The question is at which biaxial strain in the (010) plane the in-plane stress of NiPtSiGe (Pm) reaches -3.82 GPa, within 0.40 GPa. Calculations with PBE in the unnamed code provide the answer. Only the settings -2, -1, +1 and +2 % can be examined, as the runs are restricted to these values.

The first calculation, at +1 %, gives 1.80 GPa. Because more stretching needs more tensile stress, a result that is too high points to the side of the range where -1 % lies, and the run at that setting gave -1.92 GPa. A linear estimate based on the two most recent runs places the target near -2.0 %, so the next calculation is made at -2 %, the closest available setting. It yields -4.04 GPa. That result falls within the tolerance, which brought the search to an end.